Selecting from crystals that contain rhodium by density of states near the Fermi level

Using PBE in GPAW 26.7.0, candidates from 11 crystals that contain rhodium are calculated one after another until one has a density of states near the Fermi level of 1.93 states/eV per atom, within 0.05 states/eV per atom.

Already available for all candidates is the mean atomic mass:

```
candidate   structure  mean atomic mass (u)
Co3Rh            Cmmm                    70
RhRe           P4/mmm                   145
Li2Ga4PtRh       R-3m                    74
Pt2Rh       CdI2 type                   164
YRh3B           Pm-3m                    82
AlNiRhIr          R3m                    95
TiRh4W          F-43m                   107
AlNiRhRu        F-43m                    72
Al2CuRh        P4/mmm                    55
Al4NiRhMo2       R-3m                    58
Sr2RhO4        I4/mmm                    49
```

Earlier results for crystals that contain rhodium show that those with a higher mean atomic mass mostly have a higher density of states near the Fermi level. This guides the choice here.

Sr2RhO4 is run first and yields 0.43 states/eV per atom.

To bring the value up, Pt2Rh follows, whose mean atomic mass of 164 u is higher. Result: 1.92 states/eV per atom.

With this result the search is complete: this crystal meets 1.93 states/eV per atom.